We look for the pressure at which Mg2SiSnN4 (I-4) has a band gap of 2.627 eV. A deviation of up to 0.010 eV is accepted. Each run is an r2SCAN calculation with VASP. Structure relaxation was done separately, with PBEsol. Runs are only possible at 0, 2, 4 and 8 GPa.

At 8 GPa, the first calculation gives 2.907 eV.

The opening run used one end of the settings. Its value is above what we want. Only the settings on one side can help now. With 4 GPa, the result is 2.777 eV.

A straight line through the last two points hits the target near -0.6 GPa. Running at 0 GPa, the closest setting, gives 2.633 eV.

This matches 2.627 eV within the tolerance. No further runs are needed.